I looked for the biaxial strain in the (0001) plane at which the volume per atom of AlCuTe2 (P3m1) hits 27.40 Å³ (tolerance 0.06 Å³), using PBE in SIESTA. Runs are only available at -3, -2, -1 and 0 %.

Starting at −1 %: 28.19 Å³. The value is too high, and since stretching a crystal usually gives it more volume, the next run uses −2 %. It gives 27.81 Å³. A linear estimate from the last two runs points to about −3.1 %, so I ran the nearest setting, −3 %: 27.43 Å³. That is within the tolerance, so the search stops here.